**Adjusting the share of Ag replaced by Co to reach a target density in Ag (fcc)**

Using PBEsol in VASP, I searched for the share of Ag replaced by Co at which the density of Ag (fcc) equals 10.43 g/cm³, within a tolerance of 0.07 g/cm³. The calculations can only be carried out at 0, 25, 50, 75 and 100 %, so the answer is limited to these settings.

The starting point was 0 %, where the result was 10.76 g/cm³. With the extreme setting of the first run giving too high a result, every remaining candidate lay on a single side of it. Of these, 50 % was tried next, and the calculation returned 10.15 g/cm³. Drawing a straight line through the last two results, one arrives at about 27 %. The closest setting available is 25 %, and it gave 10.41 g/cm³. As this is within the tolerance, no further runs were needed. The search took three runs in total.